Which of 8 sheets that contain hafnium has a minimum direct gap of 0.683 eV, within 0.100 eV? The minimum direct gap is calculated for one candidate at a time with PBE+D3(BJ) in VASP.

The table lists the mean nearest-neighbour distance of each candidate, taken from earlier calculations.

```json
[
  {"candidate": "HfCdCl6", "form": "2 layers", "mean nearest-neighbour distance (Å)": 2.485},
  {"candidate": "ZrHfO4", "form": "2 layers", "mean nearest-neighbour distance (Å)": 2.101},
  {"candidate": "HfPtSe4", "form": "single layer", "mean nearest-neighbour distance (Å)": 2.574},
  {"candidate": "Hf4Se5S3", "form": "2 layers", "mean nearest-neighbour distance (Å)": 2.584},
  {"candidate": "Hf2SeS3", "form": "single layer", "mean nearest-neighbour distance (Å)": 2.558},
  {"candidate": "HfSe2", "form": "4 layers", "mean nearest-neighbour distance (Å)": 2.687},
  {"candidate": "HfSnS4", "form": "single layer", "mean nearest-neighbour distance (Å)": 2.551},
  {"candidate": "HfPtSe2S2", "form": "single layer", "mean nearest-neighbour distance (Å)": 2.475}
]
```

Within sheets that contain hafnium, the minimum direct gap is mostly smaller where the mean nearest-neighbour distance is larger. Earlier results show this trend. It guides which candidate comes next. First candidate: Hf4Se5S3, with a minimum direct gap of 0.555 eV. The result is below the target. The next candidate should have a smaller mean nearest-neighbour distance. HfPtSe4, at 2.574 Å, gives 0.741 eV. The search ends with this crystal, after two runs. Its result is within the tolerance.